# A target volume per atom among crystals that contain molybdenum

The question is which of 13 crystals that contain molybdenum has a volume per atom of 16.64 Å³, within 0.20 Å³. The volume per atom is calculated one candidate at a time with PBE in VASP 6.6.1. For every candidate, the mean atomic mass is known in advance. It is listed below.

```
candidate           mean atomic mass (u)
Ta4WMoC6 (P3m1)                     89.6
TaMo3 (Fm-3m)                      117.2
Nb2MoN3 (P-62m)                     54.0
Li2MoSnO6 (R3)                      32.5
LaTlCdMoO6 (F-43m)                  64.8
Na2ZrMoO6 (R3)                      32.9
VWMo2O8 (Pmmm)                      46.2
CrMo3 (Fm-3m)                       85.0
Nb2Mo2CN3 (P2/m)                    54.0
Ta3VMo2C6 (Pm)                      71.5
Ta3CrMo2N6 (C2/m)                   72.6
Hf3MoN2 (Cc)                       109.9
Nb2WMo2 (C2/m)                     112.3
```

The choice of candidates follows a trend seen in earlier results for crystals that contain molybdenum. In these, a higher mean atomic mass usually comes with a larger volume per atom.

We start with Nb2MoN3. The calculation gives 10.52 Å³. Too low, so we move to a higher mean atomic mass. The candidate is Nb2WMo2, at 112.3 u. The calculation yields 16.71 Å³. This crystal fulfils the target of 16.64 Å³. The search is complete.